Choice of biaxial strain in the (0001) plane for a target band gap in LiNbO2 (P6_3/mmc)

The biaxial strain in the (0001) plane at which the band gap of LiNbO2 (P6_3/mmc) equals 2.783 eV, to within 0.020 eV, is found by calculations in GPAW with PBE0@PBE. The crystal structures had been relaxed with PBEsol beforehand. Runs can be carried out at 0, +1, +2 and +3 % and at no other setting.

The first run, at 0 %, gives 3.097 eV. The first run, made at the end of the available range, gave too high a value. This leaves the settings on one side only. Of these, +1 % is next, and it yields 3.023 eV. Not yet far enough. Continuing to +3 % yields 2.792 eV. The result lies within the tolerance, and the search stops here, after three runs.